We want the share of Si replaced by Sn at which SiGe (zinc blende) has a density of 4.36 g/cm³, within 0.07 g/cm³. To find it, runs are made with PBEsol in CP2K 2026.2. Runs are possible at 0, 25, 50, 75 and 100 % and at no other settings.

At 50 %, the starting point, the result is 4.74 g/cm³. That is too high, and one run does not show which way to go, so a second run is made at 75 %. It gives 5.06 g/cm³. A linear estimate from the last two runs puts the target at roughly 20 %. We therefore run at 25 %, the closest available setting, and obtain 4.33 g/cm³. The value lies inside the tolerance, so the search finishes with three runs.